## Which pressure brings AlB3N4 (Imm2) to the target volume per atom?

This part looks for the pressure that gives AlB3N4 (Imm2) a volume per atom of 9.266 Å³, within 0.080 Å³. All runs use PET-OMAD-S+D3(BJ) in UPET 0.3.1. Calculations are only available at the following settings: 0, 2, 4 and 8 GPa.

At 0 GPa, the first run gives 9.424 Å³. With the value too high at this point, the physics helps: pressure lowers the volume per atom. Following that, the next setting is 2 GPa, which gave 9.027 Å³. Neither 0 GPa nor 2 GPa gets within the tolerance of the target, although 9.266 Å³ sits between their results and the two settings are neighbours. The closer result belongs to 0 GPa, at 9.424 Å³. Drawing a straight line between the two results, the target would be reached at about 0.8 GPa.